Target: a minimum direct gap of 1.7 eV for Si2Ge (P-3m1), within 0.1 eV. I vary the biaxial strain in the (0001) plane and calculate with PBE0, using PySCF. I relaxed all crystal structures with PBEsol before these calculations. Only 0, +1.2, +2.4 and +3.6 % can be computed, so I stay with those.

First run, at +1.2 %: 2.3 eV.

The value is too high, and one run gives no direction. Second run at 0 %: 2.6 eV.

A linear estimate gives about +3.6 %. I take +3.6 %, the nearest setting, and get 1.7 eV.

That meets the target of 1.7 eV, and I end the search.